For SiGe3 (P3m1), the thickness of a hydrogen-capped film with (11-20) faces was sought at which the electron affinity equalled 3.44 eV to within 0.02 eV. The runs used PBEsol in GPAW 26.7.0. Runs were possible only at the following settings: 5.9, 7.9, 9.9 and 11.8 Å.

Starting at 5.9 Å, the calculated value was 3.07 eV. The first run sat at one end of the range of settings and fell short of the target. With settings left on one side only, 9.9 Å was chosen next. It gave 3.43 eV. The tolerance was met at this point, and the search ended.